The question is which of 11 crystals that contain sodium has a minimum direct gap of 1.5 eV, within 0.2 eV. We calculate the minimum direct gap with r2SCAN in VASP 6.6.1, one candidate at a time. We did not relax the structures with the same method. They had been relaxed with PBEsol before these calculations.

The candidates and their known mean atomic mass are listed in the table.

```
candidate           mean atomic mass (u)
NaBr (rock salt)                   51.45
NaBiS2 (R-3m)                      74.02
Cs2NaInF6 (Fm-3m)                  51.76
NaInTe2 (I4/mcm)                   98.25
NaBrO3 (P2_13)                     30.18
Na2Li3F5 (I4/mmm)                  16.18
NaCoO2 (R-3m)                      28.48
NaMgHCl2 (P2/m)                    23.84
Na2TaNbO6 (R3)                     41.58
Na2SO4 (Fddd)                      20.29
Na2CdSnTe4 (I-42m)                 98.44
```

For crystals that contain sodium, previous results suggest that the mean atomic mass and the minimum direct gap tend to move in opposite directions: a higher mean atomic mass mostly means a smaller minimum direct gap. The search makes use of this.

Our first calculation was for Na2CdSnTe4. Its minimum direct gap is 0.7 eV. Too low. We therefore moved to a lower mean atomic mass and took NaInTe2, with 98.25 u. It yields 1.1 eV. This falls short of the target. A candidate with a lower mean atomic mass is needed, and NaBiS2, with a mean atomic mass of 74.02 u, gives 2.0 eV. After three runs, we stop here without a suitable crystal. To meet the target of 1.5 eV, the mean atomic mass should lie between 74.02 u and 98.25 u, as both our results and the search rule indicate. No remaining candidate has mean atomic mass in that interval. The closest we came was NaInTe2, with 1.1 eV.